### The biaxial strain in the (0001) plane at which ZnS (P6_3mc) reaches a target mean nearest-neighbour distance

To find the biaxial strain in the (0001) plane for which the mean nearest-neighbour distance of ZnS (P6_3mc) is 2.328 Å (within 0.001 Å), I ran a series of PBEsol calculations in GPAW. Only 0, +1.2, +2.4 and +3.6 % can be used as settings.

I started at +1.2 %, which gives 2.325 Å. The value so far is too low. Since stretching a crystal usually moves its atoms apart, I moved to +2.4 %, which gave 2.328 Å. This falls within the tolerance, which ends the search after two runs.